# Finding the share of Se replaced by S that gives Zn2AlAgSe4 (I-42m) the wanted density

We want the share of Se replaced by S at which Zn2AlAgSe4 (I-42m) has a density of 4.8 g/cm³, within 0.1 g/cm³. The calculations for this are done with PBEsol in the unnamed code. Only the settings 0, 25, 50, 75 and 100 % can be used for the runs, so we have to pick from this list.

Our first run is at 75 %. It gives 4.4 g/cm³.

This value is below the target. With only one run, we cannot yet tell which direction helps, so we try 50 % next and get 4.7 g/cm³. Good, that lies within the tolerance of the target value. The search ends here.